Among 13 crystals that contain yttrium, I want the one whose formation energy comes to -0.5648 eV/atom within 0.1000 eV/atom. The formation energy is calculated with PBEsol in VASP, candidate by candidate.

From earlier calculations I already have the mean nearest-neighbour distance of each candidate:

| candidate | structure | mean nearest-neighbour distance (Å) |
|---|---|---|
| Y2ZrSiO7 | Cm | 1.8574 |
| Y3ZrN4 | Cmmm | 2.3434 |
| LuY | WC type | 3.4106 |
| Y6GaInC2 | Fm-3m | 2.6184 |
| Y2GeO4 | I4/mmm | 2.0274 |
| Ba2YTaO6 | Fm-3m | 2.2147 |
| LaYAl6 | P-6m2 | 2.8482 |
| Li2Y | cubic Laves | 3.0662 |
| YNbSeN2 | P-6m2 | 2.2117 |
| YSc4Al3N8 | Pm | 2.1412 |
| Y2Al2In3N7 | R3m | 2.2618 |
| YRh | CsCl type | 2.9285 |
| YGaRu3Bi | P-6m2 | 2.6756 |

In earlier results for crystals that contain yttrium, mean nearest-neighbour distances and formation energies mostly rise together, a larger mean nearest-neighbour distance with a higher formation energy. That guides which candidate I try. Run 1 is Y2Al2In3N7, giving -0.7205 eV/atom. Below target, so I go to Y6GaInC2, with a larger mean nearest-neighbour distance of 2.6184 Å, and get -0.5546 eV/atom. This crystal meets the target of -0.5648 eV/atom, and the search is over.